**Finding the pressure that gives CdSe (zinc blende) its target band gap**

For CdSe (zinc blende), we are looking for the pressure that gives a band gap of 1.27 eV within 0.01 eV. Each run is an r2SCAN calculation in the unnamed code. Runs are only possible at -1, 0, 3 and 7.5 GPa.

We started at 0 GPa and got 1.03 eV. Since the value is too low and one run can't show the direction, we checked 3 GPa as well, which gives 1.15 eV.

Following a straight line through the last two runs, the target should be near 6.0 GPa. At 7.5 GPa, the nearest setting available, we get 1.28 eV. That does it. At 7.5 GPa the result is 1.28 eV, which meets the target of 1.27 eV, after three runs in total.